### Which of the germanium vacancies has the defect formation energy we need

We are looking among 12 germanium vacancies for one with a defect formation energy of 11.47 eV, to within 0.40 eV. Each candidate is calculated separately with PBEsol in VASP 6.6.1.

Earlier calculations give the outward shift of the neighbours for each candidate, as listed below.

| candidate | crystal structure | defect | mean outward shift of neighbours (Å) |
|---|---|---|---|
| Si5Ge6Sn | P3m1 | Ge vacancy (site 1 of 6), cell of 35 atoms | -0.618 |
| Si5Ge3Sn4 | Cm | Ge vacancy (next to 3 Si and 1 Sn), cell of 35 atoms | -0.630 |
| Si5Ge6C | P3m1 | Ge vacancy (site 2 of 6), cell of 35 atoms | -0.442 |
| Si2GeN4 | Pm | Ge vacancy (site 2 of 2), cell of 27 atoms | -0.002 |
| ZnCdGe2O6 | R3 | Ge vacancy (site 2 of 2), cell of 39 atoms | 0.305 |
| Cd2SiGeAs4 | I-4 | Ge vacancy, cell of 31 atoms | -0.604 |
| Si6GeSn | P-42m | Ge vacancy, cell of 31 atoms | -0.322 |
| GeSnO4 | Pmn2_1 | Ge vacancy, cell of 23 atoms | 0.129 |
| YTaGe2O8 | I-4m2 | Ge vacancy (site 2 of 2), cell of 35 atoms | 0.080 |
| GeSnSeS | R3m | Ge vacancy, cell of 27 atoms | 0.119 |
| SiGe5N8 | Pm | Ge vacancy (site 3 of 5), cell of 27 atoms | 0.021 |
| Pt4SiGe | C2/m | Ge vacancy, cell of 23 atoms | -0.088 |

For germanium vacancies, earlier results show a defect formation energy that is mostly higher where the outward shift of the neighbours is larger. We let this guide which candidate to try. We begin with the Ge vacancy in Si5Ge6Sn and obtain 2.57 eV. The result is below the target. We move to a larger outward shift of the neighbours and pick the Ge vacancy in YTaGe2O8 (0.080 Å), which gives 10.78 eV. A linear estimate from the last two results points to an outward shift of the neighbours of about 0.139 Å. The closest remaining candidate is the Ge vacancy in GeSnO4, at 0.129 Å. It gives 11.64 eV. The result lies within the tolerance, so this crystal is the one we wanted.